## Matching the lattice parameter c of B2AsN (P-4m2) to a target value through the pressure

For B2AsN (P-4m2), the pressure giving a lattice parameter c of 4.2569 Å (within 0.0020 Å) is determined by a series of r2SCAN+D4 runs in VASP. No settings other than 0, 2, 4 and 8 GPa were considered in the runs.

At 0 GPa, the first run yields 4.2682 Å. So far the value is too high. 2 GPa is tried next, since pressure usually shortens the lattice parameters. It gives 4.2566 Å. This result lies within the tolerance, so no further runs are made. For exactly 4.2569 Å, interpolation between the runs suggests a setting of about 1.95 GPa.